Problem: find the biaxial strain in the (0001) plane for which the mean nearest-neighbour distance of Co3Cu2 (P3m1) is 2.4648 Å, within 0.0020 Å. Method: calculations with MEAM, carried out in LAMMPS. The available settings are -2, -1, 0, +1 and +2 %, and no other values can be run.

We start at −1 %. The result is 2.4895 Å. The value so far is too high. Since stretching a crystal usually moves its atoms apart, the next setting to try is −2 %, which gives 2.4651 Å. This is within the tolerance of the target, so the search ends here.